Target: a Young's modulus of 221 GPa within 8 GPa. Candidates: 12 crystals of space group P-3m1 that contain oxygen. Calculations: SevenNet-l3i5, SevenNet, one at a time.

Formation energy of the candidates, from earlier calculations:

| candidate | formation energy (eV/atom) |
|---|---|
| Na3TaSb2O9 | -1.89 |
| K3Ta2NbO9 | -2.59 |
| Cs3Ta2NbO9 | -2.31 |
| AlGaCu2O4 | -1.70 |
| Cu2HgSiO4 | -0.63 |
| ScAl2InO6 | -2.77 |
| Ga2InBiO6 | -1.56 |
| ZnCu2SiO4 | -1.04 |
| Na3Ta2NbO9 | -2.55 |
| Rb3Ta2NbO9 | -2.49 |
| Cu2SiSnO4 | -0.96 |
| Sr3ZrNb2O9 | -2.89 |

Among crystals of space group P-3m1 that contain oxygen, a higher formation energy has mostly gone with a lower Young's modulus in earlier results. The choice of candidate follows this trend.

The first candidate is Rb3Ta2NbO9. Its Young's modulus: 280 GPa. Too high. Next candidate, higher in formation energy: Na3TaSb2O9 (-1.89 eV/atom), with 265 GPa. Since the last result is too high, the next candidate has a higher formation energy: Ga2InBiO6, at -1.56 eV/atom, giving 150 GPa. Estimate (straight line, last two results): formation energy of -1.76 eV/atom. Remaining candidate closest to it: AlGaCu2O4, -1.70 eV/atom. Result: 170 GPa. Result: no crystal found. From the results so far and the rule that guided the search, the wanted crystal should have a formation energy between -1.89 eV/atom and -1.70 eV/atom. No untried candidate lies in this interval. Closest result: Na3TaSb2O9, with 265 GPa.